Finding the pressure that gives Ti2SnPbO6 (P4/mmm) a chosen mean nearest-neighbour distance

At which pressure does the mean nearest-neighbour distance of Ti2SnPbO6 (P4/mmm) reach 2.081 Å, within 0.002 Å? Calculations with PBEsol in Quantum ESPRESSO 7.5 answer this. The choice is limited to 0, 3, 6 and 9 GPa, since these are the only settings at which runs can be made.

The first run, at 0 GPa, gives 2.112 Å. It is known that pressure usually brings the atoms closer together. As the value obtained so far is too high, the search moves to 6 GPa, and the result there is 2.091 Å.

A straight line through the last two runs reaches the target at about 8.9 GPa. The nearest available setting is 9 GPa, which gives 2.082 Å. This is close enough to the target to fall within the tolerance, and the search finishes with three runs.